**Longitudinal speed of sound across crystals of space group P4/mmm: search for a target value**

Which of 11 crystals of space group P4/mmm has a longitudinal speed of sound of 7.78 km/s, within 0.10 km/s? The longitudinal speed of sound is calculated with SevenNet-l3i5 in SevenNet, one candidate at a time.

Listed below is the mean nearest-neighbour distance for each candidate, taken from earlier calculations.

| candidate | mean nearest-neighbour distance (Å) |
|---|---|
| Mg2ZnCdS4 | 2.646 |
| Ce2TiAlO6 | 2.066 |
| TiPbSeO2 | 2.288 |
| FeCoNi6 | 2.481 |
| MnFe2Ni9 | 2.491 |
| NiMo | 2.607 |
| Sr2ScNbO6 | 2.160 |
| Mg2ZrHfO6 | 2.213 |
| Eu2TeS | 3.135 |
| Ca2TiNbO6 | 2.115 |
| Ca2ZnCdO4 | 2.343 |

Earlier results for crystals of space group P4/mmm show that those with a larger mean nearest-neighbour distance mostly have a lower longitudinal speed of sound. This guides the choice. The first candidate is Mg2ZnCdS4, and its longitudinal speed of sound comes out as 5.54 km/s. Since the result falls short of the target, Ca2TiNbO6 follows, with a smaller mean nearest-neighbour distance of 2.115 Å, and yields 8.04 km/s. From the last two results, a straight line points to a mean nearest-neighbour distance near 2.170 Å. Running Sr2ScNbO6, at 2.160 Å, gives 7.13 km/s. Outcome: no crystal found. The results and the guiding rule point to a mean nearest-neighbour distance between 2.115 Å and 2.160 Å for the wanted crystal, with 7.78 km/s as the aim, yet no untried candidate lies in that interval. Runs made: three runs. Closest result: 8.04 km/s, for Ca2TiNbO6.